The volume per atom of GaN (zinc blende) was to be brought to 10.33 Å³, within 0.07 Å³, by choice of the pressure. The runs used r2SCAN in the unnamed plane-wave code. The set of settings was fixed in advance at -2, -1, 0, 0.9, 2.1, 4.5, 9, 15, 22.5 and 30 GPa, so runs could be made at these values only.

At 0 GPa, the first run gave 11.37 Å³. So far the value had been too high. It is known that pressure lowers the volume per atom. On that basis 9 GPa was chosen next, and it gave 10.91 Å³. From the last two runs, a linear estimate pointed to about 20.35 GPa. At 22.5 GPa, the nearest setting available, the result was 10.36 Å³. This was within the tolerance, and the search ended after three runs.